### Tuning the lattice parameter a of ZnS (wurtzite) through the pressure

The aim is to find the pressure at which ZnS (wurtzite) has a lattice parameter a of 3.738 Å, to within 0.005 Å. Each run uses PBEsol in Quantum ESPRESSO 7.5. Runs can be performed at 0, 2.5, 5 and 7.5 GPa and at no other settings.

The search begins at 0 GPa, which gives 3.778 Å.

It is established that pressure usually shortens the lattice parameters. With the value so far too high, the search continues at 2.5 GPa. The result is 3.740 Å.

This is within the tolerance, and the search ends.